### Matching a required elastic constant C11 among crystals of space group I-4 that contain arsenic

One at a time, candidates from 9 crystals of space group I-4 that contain arsenic are calculated with PET-OMat-S in UPET until one shows an elastic constant C11 of 102.5 GPa, within 2.0 GPa. The formation energy of every candidate is known from previous calculations and is collected in the following table.

| candidate | formation energy (eV/atom) |
|---|---|
| Al5AsP4 | -0.598 |
| Ga5As4P | -0.346 |
| MgSi2GeAs4 | -0.054 |
| Cd2GePbAs4 | -0.024 |
| Zn2GeSnAs4 | -0.165 |
| Hg2GeSnAs4 | 0.020 |
| Be2GeSnAs4 | -0.172 |
| Al4SbAsP2 | -0.443 |
| AlGa4As5 | -0.360 |

The choice of candidates rests on earlier results for crystals of space group I-4 that contain arsenic: in these, a higher formation energy usually comes with a lower elastic constant C11. Hg2GeSnAs4 is taken first, with a result of 70.9 GPa. The value falls short of the target, so the search moves to a lower formation energy, taking Ga5As4P (-0.346 eV/atom). Its result is 108.6 GPa. The value exceeds the target, so the search moves to a higher formation energy, taking Be2GeSnAs4 (-0.172 eV/atom). Its result is 103.6 GPa. With this result the search is complete after three runs, and this crystal is the one sought.